The task is to find which of 15 films with (10-10) faces that contain titanium has a density of states near the Fermi level of 1.14 states/eV per atom, within 0.03 states/eV per atom. The density of states near the Fermi level is calculated with PBE in Quantum ESPRESSO, one candidate at a time.

The table below lists the mean nearest-neighbour distance of each candidate, as known from earlier calculations.

| candidate | crystal structure | film | mean nearest-neighbour distance (Å) |
|---|---|---|---|
| ZrTiN2(10-10) | R-3m | 3.6 Å | 2.0459 |
| Ti3GeO2(10-10) | – | 10 Å, Ge at the surface | 2.1229 |
| Ti2CN(10-10) | P-3m1 | 5.2 Å | 2.0536 |
| Ti2NbCN2(10-10) | P-3m1 | 10.6 Å | 2.0546 |
| ZrTi2N3(10-10) | P-3m1 | 8.0 Å | 2.0329 |
| TiFeS2(10-10) | P-3m1 | 5.8 Å | 2.3793 |
| Ti4Ag(10-10) | – | 13 Å, Ag at the surface | 2.8420 |
| TiPdGe(10-10) | P-62m | 15.4 Å | 2.5717 |
| Ti2O(10-10) | CdI2 type | 12.9 Å | 2.0935 |
| TiNb3C2(10-10) | – | 11 Å, Ti at the surface | 2.1509 |
| Ti3Ta(10-10) | – | 11 Å, Ta at the surface | 2.6253 |
| TiWN2(10-10) | P-3m1 | 9.9 Å | 2.0549 |
| Ti3AgO2(10-10) | – | 10 Å, Ag at the surface | 2.1045 |
| TiMoN2(10-10) | P-3m1 | 7.4 Å | 2.0813 |
| Ti(10-10) | P6/mmm | 18.5 Å | 2.6693 |

Among films with (10-10) faces that contain titanium, a larger mean nearest-neighbour distance has mostly gone together with a higher density of states near the Fermi level in earlier results, and the search makes use of this.

First we calculate Ti2O(10-10), which gives 1.05 states/eV per atom. This is too low, so the next candidate should have a larger mean nearest-neighbour distance: TiNb3C2(10-10), with a mean nearest-neighbour distance of 2.1509 Å. It gives 0.66 states/eV per atom. With TiNb3C2(10-10) the value moved the wrong way. The mean nearest-neighbour distance guides the search, but it does not decide everything, and we carry on. Since the value is too low, the next candidate is Ti(10-10), with a larger mean nearest-neighbour distance of 2.6693 Å. Its result is 1.15 states/eV per atom. With this, the crystal that matches the target of 1.14 states/eV per atom has been found.